Using VASP at the PBE level, we searched for the shear strain between [100] and [001] giving MnW (Cmmm) a mean nearest-neighbour distance of 2.5550 Å, within 0.0020 Å. Calculations can only be run at the following settings: 0, +1.12, +2.25 and +3.38 %.

A first calculation at +3.38 % yields 2.5422 Å. Starting from an extreme setting gave a value below the target. That leaves only the settings on one side, and +1.12 % comes next, at 2.5703 Å. Linearly, the target should lie near +2.4 %. The closest setting available is +2.25 %, and it gives 2.5562 Å. That falls within the tolerance, which ends the search after three runs.

The table below summarises each run in turn, in the order carried out.

<table>
<tr><th>strain (%)</th><th>mean nearest-neighbour distance (Å)</th></tr>
<tr><td>3.38</td><td>2.5422</td></tr>
<tr><td>1.12</td><td>2.5703</td></tr>
<tr><td>2.25</td><td>2.5562</td></tr>
</table>